Target: an in-plane stress of -1.548 GPa for SiGe (R-3m), within 0.300 GPa. I vary the biaxial strain in the (0001) plane and calculate with SevenNet-l3i5, using SevenNet. I have no settings other than -2, -1, +1 and +2 % to work with.

First run, at +2 %: 3.059 GPa.

Current result: too high. Because more stretching needs more tensile stress, the next setting is +1 %. It gives 1.589 GPa.

Drawing a straight line through the last two results, I expect the target at about -1.1 %. At -1 %, the nearest setting, the result is -1.694 GPa.

That is within the tolerance, so I stop here.

Below are all runs, in the order in which I ran them.

```
strain (%)  in-plane stress (GPa)
2                           3.059
1                           1.589
-1                         -1.694
```